**Finding the share of Hf replaced by Zr that gives Hf4Ni7Ge6 (Im-3m) a target density**

This page tracks a search for the share of Hf replaced by Zr that brings the density of Hf4Ni7Ge6 (Im-3m) to 8.6 g/cm³ within 0.1 g/cm³, with each run done in VASP 6.6.1 at the PBE level. The settings open to us are 0, 25, 50, 75 and 100 %, and no runs are possible in between.

At 25 %, the first calculation yields 9.8 g/cm³. That is above the target. To see which way the value moves, we also ran at 50 % and obtained 9.2 g/cm³. Fitting a straight line through the two most recent results gives about 75 %, and the nearest setting, 75 %, yields 8.6 g/cm³. The result is within the tolerance, which completes the search after three runs.

Taken together, the calculations above make up the following sequence of runs.

| share replaced (%) | density (g/cm³) |
|---|---|
| 25 | 9.8 |
| 50 | 9.2 |
| 75 | 8.6 |